### Searching films with (10-10) faces for a wanted ionisation energy

I want to find which of 14 films with (10-10) faces has an ionisation energy of 5.96 eV, within 0.07 eV. I calculate the ionisation energy for one candidate at a time with LDA in CP2K.

From earlier calculations I already have the band gap of each candidate:

| candidate | crystal structure | film | band gap (eV) |
|---|---|---|---|
| MgTe(10-10) | NiAs type | 7.2 Å | 1.31 |
| InN(10-10) | wurtzite | 9.1 Å | 0.35 |
| CdCN2(10-10) | R-3m | 6.1 Å | 0.55 |
| Cd3Se2S(10-10) | – | 11 Å, S at the surface | 1.17 |
| Si5SnC6(10-10) | P31m | 14.3 Å | 1.74 |
| B6AsP2N3(10-10) | P31m | 13.0 Å | 0.19 |
| Cd3TeSe2(10-10) | – | 11 Å, Te at the surface | 0.73 |
| ZnSe(10-10) | wurtzite | 13.8 Å | 1.58 |
| Ge(10-10) | P6_3/mmc | 10.4 Å, H-capped | 0.74 |
| CdS(10-10) | NiAs type | 6.6 Å | 0.81 |
| AlGaCu2O4(10-10) | P-3m1 | 12.6 Å | 0.93 |
| AlN(10-10) | wurtzite | 16.2 Å | 2.98 |
| CdSe(10-10) | – | 11 Å, Se at the surface | 1.10 |
| Cs2ZrF6(10-10) | P-3m1 | 10.7 Å | 6.81 |

For films with (10-10) faces, earlier results suggest that when the band gap is larger, the ionisation energy is mostly higher as well. That guides my next pick.

The first candidate is CdSe(10-10), and its ionisation energy comes out as 5.80 eV.

Below target. Next candidate: MgTe(10-10), band gap 1.31 eV, which is larger. It gives 6.06 eV.

Above target. Next candidate: Cd3Se2S(10-10), band gap 1.17 eV, which is smaller. It gives 6.00 eV.

Close enough to 5.96 eV. This is the one.